Among 12 crystals of space group P3m1 that contain antimony, one with a minimum optical phonon frequency of 38.7 cm⁻¹ within 2.0 cm⁻¹ is sought. r2SCAN calculations in the unnamed code, one candidate at a time. From previous calculations, the candidates have the following volumes per atom:

<table>
<tr><th>candidate</th><th>volume per atom (Å³)</th></tr>
<tr><td>GaB2SbAs2</td><td>18.1</td></tr>
<tr><td>Ga3SbP2</td><td>23.0</td></tr>
<tr><td>Al3Ga2InSb6</td><td>30.2</td></tr>
<tr><td>AlIn2SbP2</td><td>26.9</td></tr>
<tr><td>AuPdSnSb</td><td>21.8</td></tr>
<tr><td>InAlSb2</td><td>32.2</td></tr>
<tr><td>Mg3BiSb</td><td>27.0</td></tr>
<tr><td>GaAlSb2</td><td>29.1</td></tr>
<tr><td>Al2SbP</td><td>24.7</td></tr>
<tr><td>Ga5InSb6</td><td>29.9</td></tr>
<tr><td>AlGa3Sb4</td><td>29.0</td></tr>
<tr><td>AlIn5Sb3As3</td><td>30.8</td></tr>
</table>

In earlier results for crystals of space group P3m1 that contain antimony, volumes per atom and minimum optical phonon frequencies mostly move in opposite directions: a larger volume per atom usually means a lower minimum optical phonon frequency. This guides the choice.

Ga3SbP2 first. Its minimum optical phonon frequency comes out as 53.3 cm⁻¹.

The result is too high, which points to a larger volume per atom. The next candidate is therefore Mg3BiSb, with a volume per atom of 27.0 Å³, and it gives 67.1 cm⁻¹.

For Mg3BiSb the value went the wrong way, so volume per atom is not the only factor. Continuing. Since the value exceeds the target, the search moves to AlIn5Sb3As3, whose volume per atom of 30.8 Å³ is larger. Its result is 25.3 cm⁻¹.

The last two results, joined linearly, point to a volume per atom of about 29.6 Å³. Of those left, Ga5InSb6 is closest (29.9 Å³). Result 27.6 cm⁻¹.

Below the target, so a smaller volume per atom is tried next. AlGa3Sb4, at 29.0 Å³, gives 38.4 cm⁻¹.

Match found after five runs: this crystal meets 38.7 cm⁻¹ within tolerance.